Selecting among films with (100) faces by net spin moment per atom

Among 12 films with (100) faces, we seek one whose net spin moment per atom is 1.20 μB within 0.06 μB, calculating candidates one by one with PBEsol in VASP. The table below lists the density of states near the Fermi level of every candidate, taken from earlier calculations.

| candidate | crystal structure | film | DOS within 0.2 eV of the Fermi level (states/eV per atom) |
|---|---|---|---|
| Fe2CoNi(100) | Pmma | 3.5 Å | 1.434 |
| Fe2Co4Ni(100) | C2/m | 5.0 Å | 1.146 |
| Nb2MnCrP2(100) | Pmn2_1 | 7.0 Å | 0.909 |
| Co2Sb(100) | P4/nmm | 5.6 Å | 1.265 |
| CuSnO2(100) | I4mm | 3.8 Å | 0.221 |
| KMnCoAs2(100) | I-4m2 | 5.7 Å | 0.512 |
| TaVO4(100) | I-4m2 | 5.8 Å | 0.454 |
| BaNbMnAs2(100) | I-4m2 | 4.0 Å | 0.523 |
| MnCoB2(100) | Pmn2_1 | 7.5 Å | 0.478 |
| Co3NiPd2(100) | – | 8 Å, Ni at the surface | 1.250 |
| Co4Pd3(100) | C2/m | 10.4 Å | 1.090 |
| FeNi(100) | Pmmn | 3.8 Å | 1.095 |

Within films with (100) faces, those with a higher density of states near the Fermi level have mostly shown a larger net spin moment per atom in earlier results, and the selection follows this rule.

First, BaNbMnAs2(100) is calculated, giving a net spin moment per atom of 0.38 μB. A value that is too low calls for a higher density of states near the Fermi level, so Co4Pd3(100), whose density of states near the Fermi level is 1.090 states/eV per atom, is calculated next, giving 1.16 μB. The search therefore ends here, with this crystal as the one sought.